### Search among crystals of space group P3m1 that contain sulfur for a given band gap

Which of 13 crystals of space group P3m1 that contain sulfur comes to a band gap of 1.58 eV, within 0.08 eV? Calculations with PBE in FLEUR MaX-R8.1, made one candidate at a time, answer this. I took the structures from an earlier relaxation with PBEsol. The candidates and their known mean atomic masses are as follows.

```
candidate  mean atomic mass (u)
MgZn3S4                    43.6
Hg4TeSeS2                 134.1
ZnCdHg2S4                  88.4
CrCdTeS                    81.0
TiSnS                      66.2
Zn2HgSeS2                  79.1
Zn2SeS                     60.4
CdHgSn2S4                  84.8
Cd6TeS5                    80.2
Zn4TeS3                    60.7
MgCdS2                     50.2
GaAuSO                     78.7
MgCdHgS3                   72.2
```

For crystals of space group P3m1 that contain sulfur, earlier results indicate that the band gap is mostly smaller where the mean atomic mass is higher. I chose the candidates accordingly.

I began with GaAuSO, which gave 0.00 eV.

As the result was below the target, the next candidate needed a lower mean atomic mass. MgZn3S4, with 43.6 u, gave 2.36 eV.

A straight line through the last two results put the target at a mean atomic mass of about 55.2 u. Of the remaining candidates, MgCdS2 came nearest (50.2 u) and gave 2.03 eV.

I estimated the required mean atomic mass at about 59.2 u with a straight line through the last two points. Zn2SeS, at 60.4 u, was the closest match left and gave 1.58 eV.

That places the crystal within the tolerance, and the search among the candidates ended there.